The Debye temperature of crystals of three elements: finding a match to a target

Which of 10 crystals of three elements has a Debye temperature of 220 K, within 10 K? The Debye temperature is calculated with HSEsol in the unnamed code, one candidate at a time.

The table lists the mean nearest-neighbour distance of each candidate from earlier calculations.

```
candidate,structure,mean nearest-neighbour distance (Å)
CdPb3Se4,Pm-3m,2.99
Y3MgN,Pm-3m,2.62
InCuSn,half-Heusler,2.73
Y3ZnN,Pm-3m,2.56
HfZn3Al3,R-3m,2.78
YInO3,R3c,2.13
CrMoP2,P-3m1,2.33
SrNiBr6,R-3m,2.45
Ta6AlNi,Pm-3,2.60
InNiSn,half-Heusler,2.64
```

For crystals of three elements, earlier results link a larger mean nearest-neighbour distance to lower values of Debye temperature in most cases, which guides the choice of candidate. First comes InNiSn, which gives 298 K. The value is too high, so InCuSn is tried next for its larger mean nearest-neighbour distance of 2.73 Å. It gives 226 K. That meets the target of 220 K, and the search stops after two runs.